The question was at which pressure the lattice parameter a of KScPb2O6 (Amm2) would reach 8.4075 Å, within 0.0200 Å, and we answered it with PET-OMat-S calculations in UPET. Only the settings 0, 4, 8 and 12 GPa are admissible for the calculations.

We started at 0 GPa and got 8.5574 Å. At this point the value was too high. We knew that pressure usually shortens the lattice parameters, so we moved to 4 GPa, which gave 8.4610 Å. The linear estimate from the last two runs put the target at about 6.2 GPa, so we went to 8 GPa, the nearest available setting. That gave 8.3717 Å. We had bracketed 8.4075 Å between the neighbouring settings 4 GPa and 8 GPa, but both results missed it by more than the tolerance. 8 GPa was the closer, with 8.3717 Å. If we drew a straight line between the two, it met the target at around 6.4 GPa.

All of the runs from above are collected in the table below, first to last.

| pressure (GPa) | a (Å) |
|---|---|
| 0 | 8.5574 |
| 4 | 8.4610 |
| 8 | 8.3717 |